## Matching a wanted longitudinal speed of sound among crystals that contain chromium

The search covers 12 crystals that contain chromium. The goal is a longitudinal speed of sound of 3.305 km/s, within 0.200 km/s. One by one, candidates get a PET-OMat-S calculation in UPET. For each candidate, the mean nearest-neighbour distance comes from earlier calculations. They are listed here.

| candidate | mean nearest-neighbour distance (Å) |
|---|---|
| MnCrInCu (P4mm) | 2.68 |
| CrCoO3 (R3c) | 1.94 |
| TaCr2CN2 (P3m1) | 2.08 |
| Hf4TiCrN6 (Cmmm) | 2.17 |
| Ta2CrCN2 (P-6m2) | 2.16 |
| TiNbCr2N2 (P4mm) | 2.04 |
| MnCrBiP (P3m1) | 2.50 |
| CrCdTeSe (R3m) | 2.64 |
| Ti2NbVCr2N6 (P-3m1) | 2.09 |
| Hf2TiCrN4 (P-3m1) | 2.20 |
| CrW3Mo2N6 (R3) | 2.13 |
| Mg2CrMoN4 (P-6m2) | 2.09 |

The choice follows a trend seen in earlier results for crystals that contain chromium. In these crystals, the longitudinal speed of sound mostly falls as the mean nearest-neighbour distance rises. A larger mean nearest-neighbour distance usually means a lower longitudinal speed of sound.

The search begins with CrW3Mo2N6. The calculation gives 7.096 km/s. Too high. CrCdTeSe has a larger mean nearest-neighbour distance, namely 2.64 Å, so it comes next. It gives 3.181 km/s. So the search has found its crystal. It took two runs.